### Tuning the minimum direct gap of GaInP2 (P3m1) by strain along [1-100] under uniaxial stress

At which strain along [1-100] under uniaxial stress does GaInP2 (P3m1) have a minimum direct gap of 0.462 eV? Tolerance 0.005 eV. Runs use PBEsol in GPAW 26.7.0. Note on geometry. Relaxed earlier with PBE, a different method. The available settings are -3, -2, -1 and 0 %. Nothing in between can be run.

First run at 0 %: 0.522 eV. The first run used the setting at one end of the range. Its value was too high. Only settings on one side are left, so -1 % is next. It gives 0.495 eV. By a straight line through the last two points, the target lies at about -2.2 %. The run at -2 %, the closest setting available, gives 0.464 eV. Result at -2 % is 0.464 eV. That meets 0.462 eV. Stopping here.